# Tuning the density of YAlO3 (R-3c) by varying the strain along [0001] under uniaxial stress

The question is at which strain along [0001] under uniaxial stress the density of YAlO3 (R-3c) reaches 5.458 g/cm³, within 0.006 g/cm³. I answered it with PBEsol calculations in VASP. The set of possible settings is fixed: -3.6, -2.4, -1.2 and 0 %.

The first run, at 0 %, gives 5.417 g/cm³.

So far the value is too low. The next setting follows from the fact that stretching a crystal usually lowers its density, which points to -1.2 %. Its result is 5.459 g/cm³.

That meets the target within the tolerance, and the search ends there.

The runs, interpolated, place exactly 5.458 g/cm³ at around -1.17 %.